This section searches 12 crystals of space group Pmmm for a band gap of 3.3 eV within 0.1 eV, calculating one candidate after another with HSE06 in VASP 6.6.1. All calculations use structures previously relaxed with r2SCAN. The following table gives the known mean atomic mass of all candidates.

```
candidate   mean atomic mass (u)
HfTiO4                     48.39
ZrHfTi2O8                  41.12
MgCd3O4                    53.19
YSc2GaN4                   38.07
Hg6Te3SeS2                144.12
TaNbW2                    160.38
ZrHfSi2O8                  37.82
HfTiSi2O8                  34.21
Pb6Te3SeS2                147.42
TiTaNb2O8                  45.22
Ti3GeO8                    28.69
Hg3Pb3Te5S                157.79
```

Earlier results for crystals of space group Pmmm show that those with a higher mean atomic mass mostly have a smaller band gap. This guides the choice of the next candidate. TaNbW2 is calculated first. Its band gap is 0.0 eV. The result falls short of the target. The next candidate has a lower mean atomic mass: ZrHfTi2O8 (41.12 u), giving 3.3 eV. This is the crystal sought. The search is complete after two runs.